### Band gap of CdCu2SnSe4 (I-42m) as a function of share of Se replaced by S

The goal is the share of Se replaced by S at which CdCu2SnSe4 (I-42m) has a band gap of 0.287 eV, to within 0.008 eV. Runs use r2SCAN+D3(BJ)+SOC in the unnamed code. Runs are only possible at the settings 0, 50, 75 and 100 %.

We start at 0 % and obtain 0.000 eV. 75 % is tried next and gives 0.268 eV. It was the only direction left, because the first run used an extreme setting and its value was too low.

The last step went the right way but not far enough, so the next run is at 100 %. It gives 0.308 eV. The search ends without a match. The target of 0.287 eV falls between the results of the neighbouring settings 75 % and 100 %, and both miss it by more than the tolerance. 75 % comes closest, at 0.268 eV. Linear interpolation puts the target near 87 %.